How the biaxial strain in the (001) plane controls the volume per atom of HfTa2Nb2N5 (I4mm)

The question here is at which biaxial strain in the (001) plane the volume per atom of HfTa2Nb2N5 (I4mm) reaches 11.31 Å³, within 0.01 Å³, and we answer it with SevenNet-0 calculations in SevenNet. We're limited here, because the only settings available for a run are -0.75, 0, +0.75 and +1.5 %.

Beginning at 0 %, the result is 11.14 Å³. The value so far is too low, and since stretching a crystal usually gives it more volume, the next setting to try is +0.75 %, which gives 11.22 Å³. From the last two runs, a straight line suggests about +1.59 %. So +1.5 % is next, being the nearest we have, and it comes out at 11.31 Å³. That result is within the tolerance, and the search ends.